# Density of Si5Ge4C (I-4m2) as a function of biaxial strain in the (001) plane

At which biaxial strain in the (001) plane does Si5Ge4C (I-4m2) reach a density of 4.012 g/cm³, to within 0.007 g/cm³? This is settled by PET-OMAD-S calculations run in UPET. Of all possible settings, only -1, 0, +1 and +2 % can be used in a run.

Starting point 0 % yields 3.966 g/cm³. Result too low at this point. It is known that stretching a crystal usually lowers its density. Following that, −1 % was tried and gave 4.013 g/cm³. This meets the tolerance. Search finished.